The question here is which biaxial strain in the (110) plane brings the in-plane stress of YV2BiO8 (I-4m2) to 4.8 GPa, with a tolerance of 0.5 GPa. The runs were done with PBEsol in VASP. The set of possible settings is limited to -3, -1.5, +1.5 and +3 %.

At -3 %, the first result is -5.2 GPa. The current result is too low. We know that more stretching needs more tensile stress, so we move to +1.5 %, and the value there is 2.3 GPa.

A linear estimate from the last two runs puts the target near +3.0 %. We run at +3 %, the closest setting available, and get 4.5 GPa. This is within the tolerance, so the search ends here.